### Picking a crystal by band gap from among crystals of space group Pm

Among 9 crystals of space group Pm, we are looking for one with a band gap of 2.587 eV, within 0.100 eV. We compute the band gap for one crystal after another, using WC in GPAW 26.7.0. We took the structures as relaxed with PBE and did not relax them again. The mean atomic mass is known for each crystal on the list:

\begin{tabular}{lr}
\hline
candidate & mean atomic mass (u) \\
\hline
In4As2PN & 81.76 \\
MgZn2CdO4 & 41.43 \\
Zn6AlGa3O12 & 37.29 \\
Si3Ge3N8 & 29.59 \\
Pt4Si3Ge & 117.15 \\
Li6MoSiO8 & 18.35 \\
Si6GeC & 31.64 \\
Sr2Al3InS8 & 44.82 \\
CoPt3Si3Ge & 100.13 \\
\hline
\end{tabular}

We can use a trend from earlier results: among crystals of space group Pm, when the mean atomic mass goes up, the band gap mostly goes down. So when the band gap should be smaller, we pick a candidate whose mean atomic mass is higher.

1. The first candidate is Si6GeC, which gives 0.000 eV.
2. With the value below the target, Li6MoSiO8 is tried next for its lower mean atomic mass of 18.35 u. The result is 2.598 eV.

So this crystal is the one we wanted, and we are done.